At which biaxial strain in the (11-20) plane does the volume per atom of MoN (P6_3/mmc) reach 9.70 Å³, within 0.01 Å³? I answer this question with calculations using HSE06 in the unnamed code. Calculations are available only at the following settings: -1.5, -1, -0.5 and 0 %.

At -1 %, the starting point, the result is 9.64 Å³. It is known that stretching a crystal usually gives it more volume. With the current value too low, this points me towards 0 %, where the result is 9.77 Å³.

A linear estimate from the last two results places the target near -0.54 %. I therefore ran at -0.5 %, the closest setting available, which gives 9.70 Å³. This meets the target of 9.70 Å³: at -0.5 %, the value is 9.70 Å³. The search took three runs.